Question: at which share of Zn replaced by Cd does the longitudinal speed of sound of ZnS (zinc blende) reach 4.20 km/s, within 0.04 km/s? Calculations with PBE in VASP are used to answer it. Runs are possible only at the following settings: 0, 25, 50, 75 and 100 %.

A first calculation at 75 % gives 4.32 km/s. Since the value is too high and its dependence on the setting is not yet known, a second run is made at 25 %. It gives 4.95 km/s.

The last step moved the value away from the target. The next run is at 100 %, on the other side, and gives 4.10 km/s. Neither 75 % nor 100 % reaches the tolerance, although the target of 4.20 km/s lies between their results and the two settings are neighbours. The search therefore ends without a match. Closest: 100 %, with 4.10 km/s. By linear interpolation, the target would be reached at about 89 %.